**Crystals with the rock-salt structure screened by minimum direct gap**

Here we search 14 crystals with the rock-salt structure for a minimum direct gap of 6.0 eV. The tolerance is 0.3 eV. We calculate one candidate after the other with r2SCAN+rVV10 in VASP 6.6.1. We do not need to calculate the mean atomic mass. It is known for all candidates:

\begin{tabular}{lr}
\hline
candidate & mean atomic mass (u) \\
\hline
RbI & 106 \\
LaN & 76 \\
AgBr & 94 \\
InF & 67 \\
NaBr & 51 \\
KI & 83 \\
AlN & 20 \\
LiBr & 43 \\
GeTe & 100 \\
SrTe & 108 \\
YbTe & 150 \\
CdS & 72 \\
MgO & 20 \\
LiCl & 21 \\
\hline
\end{tabular}

We can lean on earlier results for crystals with the rock-salt structure. In those, crystals with a higher mean atomic mass mostly had a smaller minimum direct gap. The choice follows this trend.

First up is KI, with a minimum direct gap of 4.6 eV. Too low. The next candidate should have a lower mean atomic mass. We choose InF, whose mean atomic mass is 67 u, and get 1.0 eV. For InF, the value went the wrong way. The rule of thumb did not hold here. The mean atomic mass is only part of the story, so we continue. We are below the target. So we look for a lower mean atomic mass. MgO, at 20 u, gives 5.7 eV. That is close enough to 6.0 eV. This crystal is the one we wanted.